The task was to find the biaxial strain in the (001) plane at which the mean nearest-neighbour distance of SiGeSn2O8 (P2/m) reached 1.8794 Å, within 0.0007 Å. This was determined with PET-MAD-S 1.6 calculations in UPET 0.3.1. Only the settings 0, +0.75, +1.5 and +2.25 % were available for runs.

A first calculation at 0 % returned 1.8770 Å.

The last result was too low. The next setting, +1.5 %, was chosen on the side indicated by the fact that stretching a crystal usually moves its atoms apart. It gave 1.8847 Å.

A straight-line estimate through the last two results gave roughly +0.47 %. Rounded to the nearest available setting, +0.75 %, this yielded 1.8807 Å.

Between the neighbouring settings 0 % and +0.75 % the result crossed 1.8794 Å, but no available setting came within the tolerance. The best result was 1.8807 Å, from +0.75 %. A linear estimate placed the crossing near +0.49 %.

The runs described above are listed below in the order in which they were carried out.

```
strain (%)  mean nearest-neighbour distance (Å)
0                                        1.8770
1.5                                      1.8847
0.75                                     1.8807
```